### Finding the biaxial strain in the (001) plane that gives ZrHfO4 (I4_1/a) a chosen minimum direct gap

What biaxial strain in the (001) plane gives ZrHfO4 (I4_1/a) a minimum direct gap of 4.277 eV, within 0.008 eV? WC calculations in FLEUR provide the answer. The crystal structures come from an earlier relaxation with PBEsol. The choice is limited to -1, -0.5, 0, +0.5 and +1 %, since runs are possible only there.

The first run, at 0 %, gives 4.235 eV.
A second run is needed to find the direction, as the value is too low. At -0.5 % it gives 4.257 eV.
A straight line through the last two runs reaches the target at about -0.95 %. The nearest available setting, -1 %, gives 4.279 eV.
The search therefore ends, since the result is within the tolerance.